Finding a crystal with the wanted elastic constant C12 among crystals of space group P-6

Using PET-OMat-S in UPET, we go through 10 crystals of space group P-6 one by one, looking for an elastic constant C12 of 135 GPa within 8 GPa.

For each candidate, the volume per atom from earlier calculations is as follows.

```
candidate,volume per atom (Å³)
Ta2WN3,11.33
Ca3Ag3As2P,21.31
Ni6Si2Ge,11.36
CaCdGeSe3,27.55
CaHgGeSe3,32.38
Ir3Mo3SiGe2,15.02
CaZnGeSe3,25.49
Zr2HfW3N6,11.91
Ni6SiGe2,11.68
TaVN2,10.59
```

Earlier results for crystals of space group P-6 show that those with a larger volume per atom mostly have a lower elastic constant C12, which helps choose where to look next.

To start, we calculate Ca3Ag3As2P and get 34 GPa.

Below the target. Ni6SiGe2 has a smaller volume per atom, 11.68 Å³, and gives 140 GPa.

So this is the one, and no further candidates need checking.